This workflow searches 14 crystals of space group Pm for one whose band gap equals 1.579 eV to within 0.100 eV, calculating candidates one after another with PBEsol+D3 in GPAW. A prior relaxation with PBEsol provided the crystal structures on which these calculations are based.

Already known for every candidate, the mean atomic mass is given in the following table.

| candidate | mean atomic mass (u) |
|---|---|
| Al2GaInO6 | 33 |
| GaAgSeS | 72 |
| ZnGa6SiN8 | 39 |
| Al2Ga2AsN3 | 39 |
| GaInSbP | 84 |
| Zn2CdHgS4 | 72 |
| Zn2CdHgSe4 | 95 |
| Al2GaInSe6 | 71 |
| SiGe5N8 | 36 |
| Ga3AlN4 | 37 |
| GaInAsP | 73 |
| AlGa2InSbP3 | 62 |
| Mg2ZnCdO4 | 36 |
| GaAgSeO | 68 |

Earlier results for crystals of space group Pm indicate that a higher mean atomic mass mostly goes with a smaller band gap, and the workflow uses this to choose among the candidates. Beginning with Al2GaInO6, the workflow obtains a band gap of 1.958 eV. With the last result too high, ZnGa6SiN8 is chosen next for its higher mean atomic mass of 39 u. Its calculation gives 1.628 eV. With this value the crystal meets the requirement, and no further candidates need to be calculated.